The question for AlGa2P3 (Cm) is at which pressure its volume per atom reaches 19.38 Å³, within 0.04 Å³. We answer it with PBEsol calculations in VASP. The choice is restricted to the settings we can actually run, which are 0, 1, 2, 3 and 4 GPa.

Starting point: 0 GPa, which gives 20.21 Å³. So far the result is too high. We know that pressure lowers the volume per atom, so that points to 2 GPa as the next setting. It gives 19.77 Å³. From the last two runs, a linear estimate lands at about 3.8 GPa. The closest setting we can use is 4 GPa. Result: 19.37 Å³. The search ends here, since this is within the tolerance. Total: three runs.